The task is to locate the biaxial strain in the (100) plane at which Zr3HfO8 (C222) reaches a volume per atom of 13.53 Å³, with a tolerance of 0.02 Å³. Calculations were done with LDA in GPAW 26.7.0. Runs are available only at -1.5, 0, +1.5 and +3 %.

First, at 0 %: 13.68 Å³. The value so far is too high. Since stretching a crystal usually gives it more volume, the next run moves to −1.5 %, which gives 13.53 Å³. This lies within tolerance of the target of 13.53 Å³, and the search ends after two runs.